Which of the crystals that contain aluminium has the wanted effective electron mass

The target is an effective electron mass of 0.21 mₑ, within 0.05 mₑ. There are 12 crystals that contain aluminium to choose from. Candidates are calculated one by one, using PBE in FLEUR MaX-R8.1. A separate method was used for the structures. They were relaxed with r2SCAN first. The minimum direct gap of every candidate is known from earlier calculations. Here they are.

```
candidate    structure  minimum direct gap (eV)
HfAl2PbO6       P4/mmm                    3.080
AlIn2As2P        I-4m2                    0.631
GaAlAs2           P3m1                    0.991
AlAs       zinc blende                    1.987
YScAl2N4        P4/mmm                    0.435
AlCdS2Cl          P2/m                    1.559
La2LuAlO6         C2/m                    3.954
AlIn2SbP2        I-4m2                    0.403
AlP        zinc blende                    3.252
La2AlBiO6         C2/m                    3.013
ScAl2GaN4       P4/mmm                    0.811
AlB2PN2          I-4m2                    1.314
```

For crystals that contain aluminium, earlier results link two properties. When the minimum direct gap is larger, the effective electron mass is mostly larger. The search follows this trend.

AlAs is calculated first. The result is 0.32 mₑ. That is too high. So the next crystal should have a smaller minimum direct gap. The choice is AlCdS2Cl, with a minimum direct gap of 1.559 eV. It gives 0.25 mₑ. That is close enough to 0.21 mₑ. So this crystal is the answer. It took two runs.